Target: a density of 6.985 g/cm³ for BaPd2P2 (P4/mmm), within 0.020 g/cm³. I vary the pressure and calculate with PBEsol, using GPAW 26.7.0. I have no settings other than 0, 0.5, 1 and 2 GPa to work with.

At 0 GPa the result is 6.824 g/cm³. I need to correct a value that is too low. Given that pressure raises the density, the setting to try is 0.5 GPa. It yields 6.874 g/cm³. From a straight line through the last two runs: about 1.61 GPa. Next run at 2 GPa, the closest I can use. Result: 7.022 g/cm³. The target sits between the results at 0.5 GPa and 2 GPa. So I run 1 GPa. Result: 6.924 g/cm³. No setting meets the tolerance. The target lies between the results of 1 GPa and 2 GPa, but neither is close enough. The closer one is 2 GPa, with 7.022 g/cm³. A straight line between the two results reaches 6.985 g/cm³ at about 1.62 GPa.